For Zn2GeSnN4 (Pc), the aim was to find the biaxial strain in the (010) plane at which the mean nearest-neighbour distance came to 1.9609 Å, to within 0.0006 Å. This was done by calculations with PBE, using VASP 6.6.1. No settings other than -1.5, -1, -0.5 and 0 % could be used for the runs.

The value obtained in the first run, at 0 %, was 1.9686 Å.

The value obtained so far was too high. Since stretching a crystal usually moves its atoms apart, the next run used −1 %, which gave 1.9611 Å. This lay within the tolerance of the target, and the search ended there after two runs.